## Searching single layers for a wanted electron affinity

The question: which of 10 single layers has an electron affinity of 4.369 eV, within 0.040 eV? The electron affinity is calculated with PBEsol in GPAW with local orbitals, one candidate at a time. The atomic positions and cells had already been relaxed with r2SCAN. Previous calculations already give one property for each candidate. That property is the band gap. The table shows it.

```
candidate    band gap (eV)
Bi2Te3               1.039
W2SeS3               1.736
Hf4Te5Se3            0.000
Mg2Br3Cl             3.533
Bi2S3                1.449
BiSb3Te3Se3          0.534
Zr2Se3S              0.725
Mo2SeS3              1.504
Bi2Se3               1.104
GaBi2SbTe6           0.386
```

Among single layers, a larger band gap mostly goes with a smaller electron affinity. Earlier results show this. It guides which candidate to try next.

The search begins with GaBi2SbTe6, which gives 4.577 eV.

The result is too high. Zr2Se3S has a larger band gap, namely 0.725 eV. It comes out at 5.688 eV.

Zr2Se3S did not behave as the rule of thumb predicts. Its result is further from the target. The band gap is only part of the picture. We are above the target. We pick a crystal with a larger band gap. That is Mg2Br3Cl, with 3.533 eV, and it gives 3.258 eV.

The result is too low. W2SeS3 has a smaller band gap, namely 1.736 eV. It comes out at 3.823 eV.

The last result is too low. So the next candidate has a smaller band gap: Bi2Se3, at 1.104 eV. It gives 4.359 eV.

That crystal meets the target of 4.369 eV. The search ends after five runs.